**Finding the strain along [001] under uniaxial stress that gives CuAg2Sn (Pmm2) a set uniaxial stress**

We sought the strain along [001] under uniaxial stress at which the uniaxial stress of CuAg2Sn (Pmm2) reached -0.30 GPa to within 0.03 GPa, using PET-OMat-S calculations in UPET 0.3.1. The available runs covered -1, -0.5, +0.5 and +1 % and no other settings.

A first run at +1 % gave 0.38 GPa. Because more stretching needs more tensile stress, and the value so far was too high, we moved to -0.5 %. It gave -0.07 GPa. From a straight line through the last two points, the target lay at about -1.27 %. The run at -1 %, the nearest setting, gave -0.29 GPa. It was within the tolerance, so the search stopped there.